At what strain along [010] under uniaxial stress does the volume per atom of Li2CoGeO4 (P2/m) reach 9.277 Å³, to within 0.007 Å³? This question is addressed here by calculations with PBE in VASP 6.6.1. The set of settings at which calculations were possible is limited to -1, 0, +1 and +2 %.

A first run is made at 0 %, giving 9.229 Å³. At this stage the result is too low. It is known that stretching a crystal usually gives it more volume, and the search therefore moves to +2 %. This setting gives 9.320 Å³. A straight line through the preceding two runs meets the target at approximately +1.1 %. Since +1 % is the nearest setting available, the calculation is made there, giving 9.274 Å³. This value meets the target of 9.277 Å³ within the tolerance, so no further runs are required.